Finding a suitable Fermi velocity among crystals of space group Cmmm

The aim is to find, among 10 crystals of space group Cmmm, a crystal with a Fermi velocity of 8.915 ×10⁵ m/s, allowing 0.200 ×10⁵ m/s. Calculations with PW91 in FLEUR are done for one candidate after another. The structures used here had previously been relaxed with PBE.

We start from the mean atomic mass of the candidates, which is known and listed here.

| candidate | mean atomic mass (u) |
|---|---|
| NbMo3 | 95.19 |
| TaNb | 136.93 |
| NbW | 138.37 |
| FeCo | 57.39 |
| TiMo3 | 83.93 |
| FeCoNi2 | 58.04 |
| FeCoPt2 | 126.23 |
| FeCoPd2 | 81.90 |
| NbMo | 94.43 |
| InAu | 155.89 |

Within crystals of space group Cmmm, earlier results link a higher mean atomic mass to a higher Fermi velocity in most cases, which offers a guide for the search.

1. Starting with FeCo, we obtain a Fermi velocity of 3.767 ×10⁵ m/s.
2. Being below the target, this result leads us to TaNb, which has a higher mean atomic mass of 136.93 u. The calculation returns 5.368 ×10⁵ m/s.
3. As the value is too low, the next candidate should have a higher mean atomic mass. For InAu, with 155.89 u, the calculation gives 9.036 ×10⁵ m/s.

The search thus ends with this crystal, which matches the target of 8.915 ×10⁵ m/s within the tolerance. In total it took three runs.